# Which of the crystals that contain vanadium has the wanted longitudinal speed of sound

Using PET-OMat-S in UPET 0.3.1, we calculate the longitudinal speed of sound of 9 crystals that contain vanadium one by one until a value of 4.20 km/s, within 0.04 km/s, is found.

The mean atomic mass of each candidate is already known and is listed in the table below.

```
candidate     structure  mean atomic mass (u)
TiVP2              Imm2                    40
NbV3Si4            Pmmm                    45
VMn           CsCl type                    53
TaVWC2              R3m                    88
Hf2NbVN4             Cm                    70
VFeBi      half-Heusler                   105
VCr           CsCl type                    51
VW3Si7Ge             Cm                    73
HfVN2             P-3m1                    64
```

For crystals that contain vanadium, earlier results indicate that the longitudinal speed of sound is mostly lower where the mean atomic mass is higher. The choice of candidates follows this trend. For VMn, the first candidate, the calculation yields 7.11 km/s. To bring the value down, the next candidate is VFeBi, with a higher mean atomic mass, namely 105 u. Its result is 4.22 km/s. This crystal therefore meets the target of 4.20 km/s within the tolerance, and the search ends after two runs.